The question considered here is which biaxial strain in the (10-10) plane gives Na2HCl (R-3m) a strain normal to the plane of -0.71 %, to within 0.08 %. It is answered with PBE calculations carried out in Quantum ESPRESSO 7.5. The set of settings at which calculations were possible is limited to -1, -0.5, +0.5 and +1 %.

The starting point is +0.5 %, for which the calculation returns -0.39 %.
The search has so far produced a value that is too high. As a crystal that is stretched in a plane usually gets thinner across it, the next run is made at +1 %, which returns -0.76 %.
The result is therefore within the tolerance, and the search concludes.